Which of 12 crystals of space group P3m1 that contain phosphorus has a transverse speed of sound of 3.16 km/s, within 0.05 km/s? Candidates were calculated one at a time using GFN1-xTB in tblite 0.8.0. Previously calculated mean nearest-neighbour distances of the candidates are listed below.

```
candidate   mean nearest-neighbour distance (Å)
Al6AsP5                                    2.40
AlGa2As2P                                  2.43
Al2Ga6As7P                                 2.46
Al5GaAs3P3                                 2.40
Al3Ga3As5P                                 2.43
AlGa2In3P6                                 2.48
AlIn2AsP2                                  2.49
Ga3InAsP3                                  2.45
Al2InAsP4                                  2.42
GaAlP2                                     2.41
AlGaIn4P6                                  2.49
AlIn2P3                                    2.49
```

The choice was guided by earlier results for crystals of space group P3m1 that contain phosphorus, among which a larger mean nearest-neighbour distance mostly went with a lower transverse speed of sound.

Run one was done for AlIn2P3 and gave 2.60 km/s.

Too low. The next candidate, Ga3InAsP3, had a smaller mean nearest-neighbour distance (2.45 Å) and gave 2.82 km/s.

The value was below the target. Al2InAsP4 followed, with a smaller mean nearest-neighbour distance of 2.42 Å, and yielded 2.35 km/s.

For Al2InAsP4, the value went the wrong way despite the mean nearest-neighbour distance. Other factors evidently played a part, and the search went on. To bring the value up, a smaller mean nearest-neighbour distance was needed. Al5GaAs3P3, at 2.40 Å, was calculated and returned 3.15 km/s.

This crystal matched the requirement, and the search ended after four runs.